For Os (hcp), we are looking for the biaxial strain in the (0001) plane that gives a Drude plasma energy of 8.76 eV within 0.03 eV. Each run is a PBEsol calculation in the unnamed plane-wave code. The available settings are -1.6, -0.8, 0, +0.8 and +1.6 %, and nothing in between can be run.

Starting from 0 %, we get 8.59 eV. Since the value is too low and one run can't show the direction, we checked +0.8 % as well, which gives 8.44 eV.

The linear estimate from the two most recent runs is about -0.91 %, so we went to the nearest available setting, -0.8 %. That gives 8.75 eV. This is close enough to the target of 8.76 eV, and we stop after three runs.